A crystal with a set Young's modulus among crystals of two elements

Search among 9 crystals of two elements for a Young's modulus of 104 GPa within 4 GPa, calculating one candidate at a time with PBE+D4 in VASP. Earlier calculations give the mean nearest-neighbour distance of each candidate:

```
candidate    structure  mean nearest-neighbour distance (Å)
InP        zinc blende                                2.551
GaAs          wurtzite                                2.450
AlP        zinc blende                                2.360
AlSb       zinc blende                                2.665
GaAs       zinc blende                                2.453
MgCl2        CdI2 type                                2.503
CsBr         rock salt                                3.650
GaP        zinc blende                                2.352
CsI          rock salt                                3.864
```

For crystals of two elements, earlier results link a larger mean nearest-neighbour distance mostly to a lower Young's modulus, which guides the next choice.

First candidate: GaP, Young's modulus 133 GPa. To bring the result down, InP was tried, having a larger mean nearest-neighbour distance of 2.551 Å. It gives 81 GPa. The last two results, joined by a straight line, reach the target at a mean nearest-neighbour distance of approximately 2.463 Å. The next candidate is therefore GaAs (zinc blende) (2.453 Å), giving 107 GPa. This crystal lies within tolerance of the target, and the search is complete.